**Selecting among crystals of space group P31m by elastic constant C44**

Which of 13 crystals of space group P31m has an elastic constant C44 of 40 GPa, within 4 GPa? To answer this, the elastic constant C44 is calculated for one candidate at a time with PET-MAD-S 1.6 in UPET 0.3.1.

The following table lists the volume per atom of the candidates, drawn from calculations carried out earlier.

```
candidate   volume per atom (Å³)
Al5GaAs6                    22.9
Al3Ga2InP6                  21.2
TiMoC                       12.6
Al5GaN6                     10.6
Ga5SbAs6                    24.7
ScAl2B3N6                    8.8
HfMoC                       14.1
AlB5P5N                     11.8
Sc5AlN6                     12.8
YIn5N6                      16.0
Al6P5N                      18.5
In5BN6                      13.4
TiWN                        12.0
```

For crystals of space group P31m, previous results indicate that the volume per atom and the elastic constant C44 tend to move in opposite directions, a larger volume per atom mostly accompanying a lower elastic constant C44. The next candidate is chosen with this in mind.

For In5BN6, the first candidate, the elastic constant C44 comes out at 68 GPa. The value is too high. A crystal with a larger volume per atom is taken next, YIn5N6 (16.0 Å³), and gives 48 GPa. The last two results, taken on a straight line, point to a volume per atom of about 17.0 Å³. Of those still untried, Al6P5N (18.5 Å³) lies closest, and it gives 47 GPa. Too high, so the search moves to a larger volume per atom. Al3Ga2InP6, at 21.2 Å³, yields 37 GPa. Being within the tolerance, this crystal satisfies the search, and no further candidates are examined.